At which share of S replaced by Se does the lattice parameter a of Li2GeS3 (Cc) reach 6.767 Å, within 0.020 Å? To answer this I ran calculations with PET-MAD-S 1.6 in UPET 0.3.1. The calculations can only be carried out at 0, 33.3, 66.7, 83.3 and 100 %, so the answer is limited to these settings.

The starting point was 83.3 %, where the result was 6.855 Å.

This value is too high. As one run does not show which way to go, I tried 66.7 % next, which gave 6.779 Å. With this result the target is met within the tolerance, after two runs.